Finding the biaxial strain in the (001) plane at which LaTaO4 (Cmc2_1) has a desired band gap

To establish the biaxial strain in the (001) plane at which the band gap of LaTaO4 (Cmc2_1) equaled 3.224 eV to within 0.020 eV, a series of PBE+rVV10L calculations was run in VASP. All calculations used structures previously relaxed with PBEsol. Only the settings 0, +1.2, +2.4 and +3.6 % were available for the calculations.

The starting point was 0 %, with a result of 3.369 eV. An extreme setting was used first, and its result was too high. This left settings on one side only. Of these, +1.2 % was calculated next, with a result of 3.234 eV. This met the target of 3.224 eV within the tolerance, completing the search after two runs.